For AlCu (R-3m), the strain along [0001] under uniaxial stress that gives a mean nearest-neighbour distance of 2.6242 Å, within 0.0010 Å, is sought with PBE calculations in CP2K. The search is limited to runs at 0, +0.5, +1 and +1.5 %.

A first calculation at +1.5 % yields 2.6385 Å. The current value is too high. As stretching a crystal usually moves its atoms apart, the search steps to +0.5 % and obtains 2.6246 Å. That is close enough to 2.6242 Å, within tolerance, so no further run is made.